Among 15 crystals of space group C2/m, one with a band gap within 0.10 eV of 1.21 eV is sought. Calculations are performed with HSE03 in VASP for a single candidate at a time. The crystal structures used in these calculations had previously been relaxed with r2SCAN.

The following table gives the known mean atomic mass for every candidate.

```
candidate    mean atomic mass (u)
Sc5InN6                        35
Zn5Te3Se2                      87
In2CoAg3O6                     59
KAg3Se2                        87
Ba2CuAg3O4                     73
ZrWSn2S8                       64
CuH4Cl2O2                      19
Sc3AlN4                        27
ZrWSn2Se4S4                    80
ZrWSn2Se8                      95
MgH4Cl2O2                      15
Mg5Te3Se2                      66
YScN2                          40
HfTi2WO8                       49
LiVPO5                         21
```

Among crystals of space group C2/m, a higher mean atomic mass has in earlier results mostly gone with a smaller band gap, and the selection is guided accordingly.

1. ZrWSn2S8 is calculated first. Its band gap is 0.00 eV.
2. The value is below the target. A lower mean atomic mass is therefore sought, and HfTi2WO8 (49 u) is calculated next, giving 0.00 eV.
3. This is too low, so a crystal with a lower mean atomic mass is taken next. The choice is Sc3AlN4, with a mean atomic mass of 27 u, and it gives 1.14 eV.

This result matches the target within the tolerance, so the crystal is the one being looked for. The search required three runs.